### A search over crystals of space group Pmm2 that contain phosphorus for a given band gap

We want to find, among 8 crystals of space group Pmm2 that contain phosphorus, one with a band gap of 0.666 eV, give or take 0.050 eV. I calculate the band gap with LDA in CP2K 2026.2 for one candidate after the other. The relaxation of the structures was done separately, with PBEsol, before these calculations.

We already know the mean atomic mass of all the candidates. They are listed here:

| candidate | mean atomic mass (u) |
|---|---|
| AgAsPI | 85.17 |
| Al2In2Bi3P | 117.69 |
| AlGa3P4 | 45.01 |
| Al3SbAsP | 51.43 |
| Zn2CdHgP2Cl2 | 72.08 |
| AlGa3SbAsP2 | 61.85 |
| Ga5InP6 | 54.11 |
| Zn2CdHgP2Br2 | 83.19 |

In earlier results for crystals of space group Pmm2 that contain phosphorus, the ones with a higher mean atomic mass were mostly the ones whose band gap was smaller, and that guided the order of the search. The first candidate was Al2In2Bi3P, with a band gap of 0.000 eV. The value is too low, so the next choice was AgAsPI, whose mean atomic mass is lower at 85.17 u. It came out at 0.000 eV. Too low, so the search moved to a lower mean atomic mass. The next candidate, AlGa3SbAsP2 with 61.85 u, gave 0.423 eV. Drawing a straight line through the last two results, the target should lie near a mean atomic mass of 48.45 u. The closest remaining candidate is Al3SbAsP (51.43 u), which gave 0.692 eV. That matches the target of 0.666 eV within the tolerance, so this is the crystal I was looking for. It took four runs to find it.